Among 9 crystals of space group Fm-3m, one with a net spin moment per atom of 0.46 μB within 0.06 μB is sought. Candidates are calculated one after another using WC in SIESTA 5.4.2.

The mean nearest-neighbour distance of every candidate is known from earlier calculations and is given in the following table.

| candidate | mean nearest-neighbour distance (Å) |
|---|---|
| HfVF6 | 1.9991 |
| FeNi3 | 2.4109 |
| Fe3Ni | 2.4455 |
| Fe3Sn | 2.5854 |
| Ca2AgOsO6 | 2.1114 |
| Rb2KFeF6 | 2.2390 |
| Rb2KVF6 | 2.2317 |
| TaFe3 | 2.5303 |
| Ba2NbFeO6 | 2.1773 |

Earlier calculations on crystals of space group Fm-3m indicate that mean nearest-neighbour distance and net spin moment per atom mostly rise together: a larger mean nearest-neighbour distance usually accompanies a larger net spin moment per atom. The candidates are chosen accordingly.

The search begins with FeNi3, whose net spin moment per atom comes out as 1.11 μB. As the result exceeds the target, the next candidate has a smaller mean nearest-neighbour distance. This is Rb2KFeF6, at 2.2390 Å, which gives 0.50 μB. The calculation for Rb2KFeF6 gives 0.50 μB, which meets the target of 0.46 μB. The search required two runs.